Out of 14 crystals that contain sulfur, I looked for one with a density of 5.76 g/cm³, within 0.10 g/cm³. Each candidate was calculated in turn using rev-vdW-DF2 in CP2K. Below is a table of the candidates with their mean atomic mass, which is already known.

\begin{tabular}{lrr}
\hline
candidate & structure & mean atomic mass (u) \\
\hline
WSnSeS3 & P3m1 & 79.62 \\
InCuTeS & I2\_12\_12\_1 & 84.51 \\
Zr2Se3S & P3m1 & 75.24 \\
Re4TeSe4S3 & Pm & 107.04 \\
CdSnS2 & P-6m2 & 73.81 \\
Cd2Pb2SeS3 & P3m1 & 101.80 \\
V2ReWS8 & Pmm2 & 60.70 \\
NbW3Se3S5 & Pm & 86.80 \\
MgPb2SeS2 & P-3m1 & 96.97 \\
Cd5HgS6 & Pm & 79.58 \\
NbMoSe2S2 & R3m & 68.49 \\
PtSnS4 & P-3m1 & 73.67 \\
W4Se5S3 & P3m1 & 102.20 \\
TaMoSe2S2 & P3m1 & 83.16 \\
\hline
\end{tabular}

Earlier results for crystals that contain sulfur show that those with a higher mean atomic mass mostly have a higher density, and this was used to guide the choice of candidates.

1. I began with NbW3Se3S5, which gives 7.32 g/cm³.
2. Since the result is too high, I moved to NbMoSe2S2, whose mean atomic mass is lower at 68.49 u, and this gives 5.69 g/cm³.

As this falls within the tolerance, this crystal is the one sought, and no further crystals were examined.